**Screening sheets that contain selenium by electron affinity**

The search is for a crystal among 8 sheets that contain selenium whose electron affinity is 4.47 eV, within 0.05 eV. Candidates are calculated one at a time with PBEsol in GPAW. The structures entering these calculations are those obtained earlier by relaxation with PBE+D3(BJ). The band gap of every candidate is known from previous calculations and is collected in the following table.

| candidate | form | band gap (eV) |
|---|---|---|
| WMoSe4 | 2 layers | 1.090 |
| LiHf2CuSe5 | single layer | 0.311 |
| PtSe2 | 2 layers | 0.176 |
| WMoSe2S2 | single layer | 1.723 |
| SnSeS | 2 layers | 0.769 |
| Hf3Se2S4 | single layer | 0.752 |
| Zr2HfSe6 | 2 layers | 0.238 |
| InSe | turned 180°, Se over a hollow | 0.956 |

Among sheets that contain selenium, a larger band gap has mostly gone together with a smaller electron affinity in earlier results, and the choice of candidates follows this trend. The search starts with SnSeS, which gives 5.33 eV. This is too high, so a crystal with a larger band gap comes next: WMoSe2S2, with a band gap of 1.723 eV. It gives 3.79 eV. Since the value is too low, WMoSe4 is chosen next for its smaller band gap of 1.090 eV. It yields 3.97 eV. To raise the value, a crystal with a smaller band gap is needed. InSe, with 0.956 eV, gives 4.49 eV. The value matches 4.47 eV within the tolerance, so this is the crystal sought.